Volume per atom of ZnCo2Si (P4/mmm) as a function of share of Zn replaced by Cd

This part of the data set records a search for the share of Zn replaced by Cd that brings the volume per atom of ZnCo2Si (P4/mmm) to 11.89 Å³, to within 0.08 Å³, using calculations with r2SCAN in VASP. Calculations in this data set can be run only at 0, 33.3, 66.7 and 100 %, and no intermediate settings are available.

The search begins at 33.3 %, where the result is 11.41 Å³.

The result is too low, but one run cannot show which way the setting should change, so the next calculation is done at 100 %. It gives 12.40 Å³.

According to a linear estimate based on the last two runs, the target is reached at about 66 %. The nearest available setting is 66.7 %, where the result is 11.92 Å³.

That result lies close enough to the target of 11.89 Å³, and no further runs were needed.